At which pressure does MgZnO2 (P-4m2) attain an electronic permittivity of 3.760, within 0.005? The question was addressed by a series of PBEsol calculations in VASP 6.6.1. Runs can be carried out at 0, 4, 8 and 12 GPa and at no other settings.

The search was started at 0 GPa, where a value of 3.803 was obtained. The first run was made at the extreme end of the available settings, and its result was too high. Only settings on one side therefore remain, and 4 GPa was taken next. It gave 3.761. This lies within the tolerance, and the search was completed.